Among 17 point defects in crystals that contain tin, I looked for one with a change in volume per atom of −1.2 % within 0.1 %, calculating the change in volume per atom with PBE+D3(BJ) in VASP for one candidate at a time.

The distance to the site's neighbours of every candidate is known from earlier calculations and is given in the following table.

\begin{tabular}{lrrr}
\hline
candidate & crystal structure & defect & mean distance to neighbours (Å) \\
\hline
HfSn3Se6S2 & P3m1 & As-doped, cell of 36 atoms & 2.690 \\
ZrSnSe2S2 & P3m1 & Bi-doped, cell of 24 atoms & 2.735 \\
TiSnSe4 & P-3m1 & V-doped, +1\% biaxial strain in the (0001) plane, cell of 24 atoms & 2.567 \\
Sn2TeSeS2 & P3m1 & In-doped, cell of 24 atoms & 2.697 \\
GeSn3C2 & P3m1 & 12.5\% N & 2.276 \\
PtSnS4 & P-3m1 & Bi-doped, +2\% biaxial strain in the (0001) plane, cell of 24 atoms & 2.715 \\
SnO & P4/nmm & F-doped, cell of 32 atoms & 2.398 \\
ZrSn4Se2S8 & P3m1 & 25\% Bi & 2.773 \\
Sn3Se4S2 & P3m1 & Hf-doped, cell of 36 atoms & 2.683 \\
PtSnTe4 & P2/m & Bi-doped, cell of 24 atoms & 3.068 \\
SnPbO2 & P4/nmm & 25\% N, +1.6\% biaxial strain in the (001) plane & 2.301 \\
TaSnSe4 & P-3m1 & 25\% As & 2.605 \\
TiSnTe4 & P3m1 & V-doped, cell of 24 atoms & 2.761 \\
WSnSe4 & P-6m2 & Bi-doped, cell of 24 atoms & 2.829 \\
PtSn2S6 & P-3m1 & Cl-doped, cell of 36 atoms & 2.530 \\
Sn2Te2SeS & P3m1 & 12.5\% Bi & 2.826 \\
Sn3Se2S4 & P-3m1 & Ga-doped, cell of 36 atoms & 2.518 \\
\hline
\end{tabular}

The choice of candidates was guided by earlier results for point defects in crystals that contain tin, in which a larger distance to the site's neighbours was mostly accompanied by a larger change in volume per atom. I started the search with Hf-doped Sn3Se4S2, whose change in volume per atom came out as −0.4 %. The result lies above the target, which calls for a smaller distance to the site's neighbours. I took V-doped TiSnSe4, at 2.567 Å, and its calculation gave −0.8 %. A linear estimate from the last two results places the target near a distance to the site's neighbours of 2.451 Å. The nearest remaining candidate is F-doped SnO, with 2.398 Å, which gave −1.2 %. This matches the target of −1.2 % within the tolerance, so the search ended here after three runs.